**Tuning the transverse strain of Mo2TeS3 (P3m1) through the strain along [0001] under uniaxial stress**

To find the strain along [0001] under uniaxial stress at which Mo2TeS3 (P3m1) attains a transverse strain of 0.05 %, within 0.01 %, we performed a series of LDA calculations with CP2K. Since runs are possible only at -1.5, -0.75, +0.75 and +1.5 %, the answer is restricted to these values.

The first calculation, at +0.75 %, gives -0.04 %. It is known that a crystal that is stretched in one direction usually shrinks across it. As the current result was too low, this pointed to -1.5 % as the next setting, and the run there gave 0.10 %. The straight line defined by the last two results crosses the target at approximately -0.70 %, so the next run was made at -0.75 %, the nearest available setting. It yields 0.05 %. This value lies within the tolerance, so the search was complete after three runs.